Sought here is the share of In replaced by Ga that gives In2AsP (P3m1) a volume per atom of 27.565 Å³ within 0.200 Å³. The values come from PET-OMat-S in UPET. At settings other than 0, 16.7, 66.7, 83.3 and 100 %, no runs can be done.

Starting at 0 % yields 28.036 Å³. Starting from an extreme setting gave a value that was too high. That leaves settings on one side only, and 16.7 % comes next, with a result of 26.989 Å³. No setting meets the tolerance. The neighbouring settings 0 % and 16.7 % bracket the target of 27.565 Å³, but neither result lies close enough. Closest is 0 %, at 28.036 Å³. A straight line between the two results reaches the target at about 8 %.